Our target is a volume per atom of 11.374 Å³ for MgHfZnSnO6 (R3), with a tolerance of 0.010 Å³. The setting we vary is the strain along [0001] under uniaxial stress, and each run uses r2SCAN in VASP 6.6.1. The available settings are -1.2, 0, +1.2 and +2.4 %. Calculations at any other setting cannot be requested.

We start at 0 % and obtain 11.311 Å³.

The current value is too low. Since stretching a crystal usually gives it more volume, the next setting has to lie on the side that corrects this, which is +1.2 %. It gives 11.378 Å³. The result is within the tolerance, which ends the search.